# A target electron affinity among films that contain sulfur

Which of 9 films that contain sulfur has an electron affinity of 3.93 eV? A deviation of up to 0.04 eV is accepted. The electron affinity is computed with PBEsol in the unnamed code, for one crystal after another.

For each candidate, the band gap is already known from earlier calculations. The table shows these values.

| candidate | crystal structure | film | band gap (eV) |
|---|---|---|---|
| InTlS2(100) | I4/mcm | 3.9 Å | 1.494 |
| Mg2ZnCd2S5(100) | Imm2 | 6.0 Å | 2.051 |
| ReMoTe2S2(110) | Imm2 | 10.1 Å | 0.147 |
| MgZn4S5(100) | Imm2 | 5.7 Å | 2.509 |
| CdSbS2Br(010) | C2/m | 5.9 Å | 0.993 |
| Pb7Se2S5(010) | C2/m | 8.5 Å | 0.507 |
| MgCdSeS(11-20) | P3m1 | 8.3 Å | 2.302 |
| In3BiS6(010) | P2_1/m | 7.7 Å | 1.324 |
| ZnCd2Hg2S5(010) | Cm | 4.1 Å | 1.759 |

For films that contain sulfur, earlier results show a trend. Where the band gap is larger, the electron affinity is mostly smaller. The choice of candidates follows this trend.

1. The search begins with ReMoTe2S2(110), which gives an electron affinity of 4.57 eV.
2. This result is too high. The next candidate therefore has a larger band gap. It is InTlS2(100), with a band gap of 1.494 eV. Its result is 4.15 eV.
3. The last two results define a straight line in band gap. This line meets the target near 2.200 eV. MgCdSeS(11-20) is nearest to that, at 2.302 eV, and gives 3.97 eV.

This crystal is the one that was looked for. The search ends here.